**Which of the crystals of space group P-3m1 that contain oxygen has the wanted maximum zone-centre phonon frequency without LO shift**

This entry searches 12 crystals of space group P-3m1 that contain oxygen for one with a maximum zone-centre phonon frequency without LO shift of 754.08 cm⁻¹, within 7.00 cm⁻¹. Candidates are calculated one by one with SevenNet-l3i5+D3(BJ) in SevenNet 0.13.0.

The mean nearest-neighbour distance of each candidate is known from earlier calculations. The table lists them.

```
candidate  mean nearest-neighbour distance (Å)
LaScAl2O6                               1.9312
AlGaCu2O4                               1.8856
ScInCu2O4                               1.9150
LuScAl2O6                               1.9195
YGa2InO6                                2.0073
AlInCu2O4                               1.9008
Gd2SeO2                                 2.4436
ScGaCu2O4                               1.8944
ScAl2InO6                               1.9290
AlGa2InO6                               1.9699
ScAlCu2O4                               1.8892
Zr2GeO6                                 2.1114
```

For crystals of space group P-3m1 that contain oxygen, earlier results indicate that the maximum zone-centre phonon frequency without LO shift is mostly lower where the mean nearest-neighbour distance is larger. The search uses this to decide which candidate to try.

The search starts with ScAlCu2O4. The result is 769.02 cm⁻¹. Too high. Next is a crystal with a larger mean nearest-neighbour distance, LuScAl2O6 at 1.9195 Å. Result: 762.74 cm⁻¹. This is too high. The next candidate is ScAl2InO6, whose mean nearest-neighbour distance is larger, at 1.9290 Å. It gives 756.61 cm⁻¹. This is the one that was looked for, with the target of 754.08 cm⁻¹ met.